# Search for the pressure at which HC4NCl (P-1) reaches a target volume per atom

Which pressure gives HC4NCl (P-1) a volume per atom of 11.17 Å³, within 0.10 Å³? This is determined with r2SCAN+D3(BJ) in the unnamed code. Runs are possible only at the following settings: 0, 2, 4 and 6 GPa.

The first run, at 0 GPa, gives 12.51 Å³.

The value so far is too high. Since pressure lowers the volume per atom, the next run uses 2 GPa, which gives 11.19 Å³.

The result is within the tolerance, and the search stops.